Calculations with LDA in GPAW 26.7.0 are used to find which of 8 crystals of space group P4_12_12 reaches a band gap of 3.1 eV, within 0.1 eV. We go through the candidates one by one. A different method, PBEsol, was used to relax the structures first.

The mean atomic mass of every candidate is known beforehand and is shown below.

```
candidate  mean atomic mass (u)
SnF2                       52.2
TiO2                       26.6
LiGaO2                     27.2
LiInO2                     38.4
TeO2                       53.2
NaFeO2                     27.7
NaFeSe2                    59.2
LiAlO2                     16.5
```

For crystals of space group P4_12_12, earlier results suggest a pattern. Where the mean atomic mass is higher, the band gap is mostly smaller. We let this guide the search.

The first candidate is LiAlO2, which gives 4.6 eV. Too high. To bring the value down, we move to a higher mean atomic mass. The next candidate is NaFeO2 with 27.7 u, and it gives 1.2 eV. The value is below the target. We therefore choose TiO2, which has a lower mean atomic mass of 26.6 u, and obtain 3.1 eV. The result lies within the tolerance, so we have found the crystal we wanted after three runs.